### Searching over the biaxial strain in the (001) plane for a target density in HfMoCN (Pm)

We look for the biaxial strain in the (001) plane that brings the density of HfMoCN (Pm) to 10.568 g/cm³, with a tolerance of 0.009 g/cm³, using PBEsol calculations in VASP 6.6.1. The runs are restricted to 0, +0.5, +1 and +1.5 %, and no other settings can be used.

The first run, at 0 %, gives 10.695 g/cm³. The current value is too high, and stretching a crystal usually lowers its density. This points towards +0.5 %, where the result is 10.633 g/cm³. A linear estimate from the last two runs puts the target at about +1.02 %. The nearest setting we can use is +1 %, giving 10.572 g/cm³. The target of 10.568 g/cm³ is reached at +1 %, which gives 10.572 g/cm³. This took three runs.